The aim was to find the biaxial strain in the (10-10) plane at which the volume per atom of Al2SbAs (R3m) reached 25.704 Å³, within 0.030 Å³. This was determined by calculations with MACE-MPA-0+D3(BJ) in MACE 0.3.16. At no setting other than 0, +0.8, +1.6 and +2.4 % was a run possible.

A first calculation at 0 % yielded 25.492 Å³. It was known that stretching a crystal usually gives it more volume. As the value was too low, +1.6 % was chosen next, and it gave 25.943 Å³. The straight line through the two most recent results crossed the target near +0.75 %. At +0.8 %, the nearest available setting, the result was 25.715 Å³. The result lay within the tolerance around the target of 25.704 Å³, so no further run was made.